At which biaxial strain in the (001) plane does the volume per atom of MnFeNi6 (P4/mmm) come to 11.44 Å³, within 0.01 Å³? Calculations with PBE, carried out in VASP, are used to answer this. Only the settings -1, 0, +1 and +2 % are available for the runs.

Starting at 0 %, the calculation gives 11.26 Å³. The current value is too low. It is known that stretching a crystal usually gives it more volume, so the search continues with +1 %, which yields 11.35 Å³. A linear estimate from the last two results places the target at about +2.0 %. The closest setting available, +2 %, gives 11.44 Å³. The result agrees with the target of 11.44 Å³ within the tolerance, so the search is complete after three runs.